### Candidates from films that contain boron with a required ionisation energy

Among 13 films that contain boron, one with an ionisation energy of 4.747 eV (tolerance 0.040 eV) is sought. Candidates are calculated one after the other with LDA in CP2K. For each candidate, the mean nearest-neighbour distance is already known from previous calculations. The values are:

| candidate | crystal structure | film | mean nearest-neighbour distance (Å) |
|---|---|---|---|
| Al2In2BAs5(010) | Cm | 7.9 Å | 2.3083 |
| Ga2BSb2As(100) | Imm2 | 7.9 Å | 2.2513 |
| B6P(0001) | R-3m | 7.9 Å | 1.7121 |
| AlBBiAs(11-20) | R3m | 7.9 Å | 2.1947 |
| Al5Ga3B2N10(11-20) | – | 8 Å, B at the surface | 1.7251 |
| AlGaB2N4(11-20) | P3m1 | 5.8 Å | 1.5406 |
| B3AsN2(100) | Imm2 | 5.7 Å | 1.5180 |
| AlB2N3(010) | Cm | 5.3 Å | 1.5108 |
| AlBSb2(11-20) | R3m | 8.1 Å | 2.3353 |
| ScBSe3(100) | I-4m2 | 3.6 Å | 2.1329 |
| BP(110) | zinc blende | 6.4 Å | 1.8946 |
| Al3InBAs5(11-20) | R3m | 5.9 Å | 2.3047 |
| BAs(110) | zinc blende | 8.5 Å | 2.0131 |

In earlier results for films that contain boron, crystals with a larger mean nearest-neighbour distance were mostly found to have a lower ionisation energy. This is taken into account when selecting the next candidate.

A first calculation, for AlBBiAs(11-20), yields 4.876 eV. To bring the value down, we go to a larger mean nearest-neighbour distance. The candidate Al3InBAs5(11-20), at 2.3047 Å, gives 4.722 eV. It matches the target of 4.747 eV within the tolerance, and the search stops after two runs.